Which of 10 crystals of space group Imma has a formation energy of −1.5951 eV/atom, within 0.1000 eV/atom? The formation energy is calculated for one candidate at a time, with r2SCAN in VASP.

The mean nearest-neighbour distance of each candidate is known from earlier calculations and is listed in the following table.

```
candidate  mean nearest-neighbour distance (Å)
MnRu                                     2.590
SrTiO3                                   2.098
TiSnSe4                                  2.606
ZrNbN2                                   2.243
HfSi2N4                                  1.865
NbCrMo                                   2.656
MoSnSe4                                  2.572
LaZrNO2                                  2.167
LaZn2                                    2.794
Zr3TiN4                                  2.214
```

The choice is guided by earlier results for crystals of space group Imma, which show that those with a larger mean nearest-neighbour distance mostly have a higher formation energy. The calculation for MnRu, the first candidate, yields −0.0286 eV/atom. Since the value lies above the target, Zr3TiN4 follows, with its smaller mean nearest-neighbour distance of 2.214 Å. It yields −1.9441 eV/atom. The last two results indicate, by a linear estimate, a mean nearest-neighbour distance of roughly 2.283 Å. Among those left, ZrNbN2 with 2.243 Å is nearest, and its result is −1.5745 eV/atom. The result falls within the tolerance, and the search among the crystals stops here after three runs.